Task: find the number of layers that gave MoSe2 (P6_3/mmc) an electron affinity of 4.05 eV, to within 0.02 eV. The calculations were done with r2SCAN in GPAW 26.7.0. Before these calculations, the crystal structures had been relaxed with PBE+D3(BJ). The available settings were 1, 2, 3 and 4 layers, and no calculations were made between or beyond them.

We began at 4 layers and obtained 4.17 eV. With the first run at the end of the available range and its result too high, every remaining candidate lay on one side. We took 3 layers next and obtained 4.13 eV. Moving the right way but not far enough, we took a further step to 2 layers. It gave 4.04 eV. The value was within the tolerance of the target, which ended the search.